To find which of 11 crystals that contain zinc reaches a minimum direct gap of 0.989 eV within 0.080 eV, candidates are calculated in turn with PBE+D3(BJ) in GPAW.

Earlier calculations provide the formation energy for every candidate. These values are collected in the following table.

```
candidate   structure  formation energy (eV/atom)
ZnBeO2           P3m1                      -1.921
Zn3CdSn2O6       Pmm2                      -1.083
Ca2ZnAs2       I4/mmm                      -0.785
ZnPS3            C2/m                      -0.516
ZnCdSnO3         P4mm                      -1.044
Sc2Zn2S5        P-3m1                      -1.399
ZnSn5O6            Cm                      -1.283
TiZnBi2O6        P4mm                      -1.802
Ca2ZnN2        I4/mmm                      -0.778
ZnPbTe2        P6_3mc                      -0.167
ZnPTe3           C2/m                      -0.010
```

The search is guided by a trend seen in earlier results for crystals that contain zinc, where a higher formation energy mostly comes with a smaller minimum direct gap.

We begin with Ca2ZnAs2, for which the calculation gives 0.807 eV. The value is below the target. The next candidate therefore has a lower formation energy: ZnCdSnO3, at -1.044 eV/atom, gives 0.938 eV. The result falls within the tolerance, so this crystal is the one sought, found after two runs.